A crystal with a mean nearest-neighbour distance of 2.701 Å, within 0.030 Å, is sought among 14 crystals that contain antimony. One candidate at a time is calculated with PBE in the unnamed code. The mean atomic mass is available for all candidates and appears in the following table.

```
candidate     structure  mean atomic mass (u)
Ca2GaSbO6        P4/mmm                 36.76
TaNb3Sb4             Cm                118.34
La4BiSb            Cmcm                147.73
AuGe2SbTe5         P3m1                122.44
AuSn2Sb2           Pban                135.58
In4SbAs3          P-43m                100.73
In3Sb2As           Imm2                110.48
InFeCo4NiSb         R3m                 73.36
AlGaSbAs     I2_12_12_1                 73.35
Li2BSb          Heusler                 36.61
In2BSbP2           I4mm                 70.69
LiSbSe2          P2_1/m                 71.66
Ba2LaSbO6          C2/m                 63.13
CaSb2O6           P-31m                 42.18
```

The choice of candidates is guided by earlier results for crystals that contain antimony. In these, the mean nearest-neighbour distance is mostly larger when the mean atomic mass is higher.

Starting with AlGaSbAs, the result is 2.545 Å.

This result is too low, so the next candidate should have a higher mean atomic mass. It is In4SbAs3, with a mean atomic mass of 100.73 u, and gives 2.715 Å.

The result agrees with the target of 2.701 Å within the tolerance. This crystal is the one looked for.